**Worked exercise: searching crystals of two elements for a given effective hole mass**

Calculations with LDA in VASP, one candidate at a time, are used to find which of 9 crystals of two elements has an effective hole mass of 1.5 mₑ, within 0.1 mₑ. The atomic positions and cell shapes come from an earlier relaxation with PBE.

For each candidate, the band gap is available from earlier calculations, as listed here.

```
candidate	band gap (eV)
TiO2 (Pbcn)	2.487
HfC (P6_3mc)	0.574
Si7Ge3 (Cm)	0.430
SnC (P6_3mc)	0.714
AlN (wurtzite)	4.046
Hf3N4 (Fd-3m)	0.779
Ga2Se3 (Cc)	0.816
ZrO2 (Pbcn)	4.154
Zr3N4 (Fd-3m)	0.498
```

Among crystals of two elements, a larger band gap mostly goes with a larger effective hole mass, according to earlier results. This helps us choose the next candidate.

Our first choice is Hf3N4, which gives 0.6 mₑ. We are below the target, so we move to TiO2, with a larger band gap of 2.487 eV. Its result is 1.5 mₑ. Since this crystal meets the target, the search is finished after two runs.